# Locating the pressure at which Si4GeSnO12 (C2) reaches a target lattice parameter c

This section describes a search: at which pressure does the lattice parameter c of Si4GeSnO12 (C2) come to 11.27 Å, within 0.02 Å? The calculations were done with rigid-ion Morse, using LAMMPS. The choice is limited to 0, 2, 4 and 8 GPa. Runs at other settings are not possible.

The search begins at 2 GPa, with a result of 11.08 Å.

The result so far is too low, and pressure usually shortens the lattice parameters. On that basis the search continues with 0 GPa, which returns 11.28 Å. This meets the target of 11.27 Å within the tolerance, so no further runs are needed.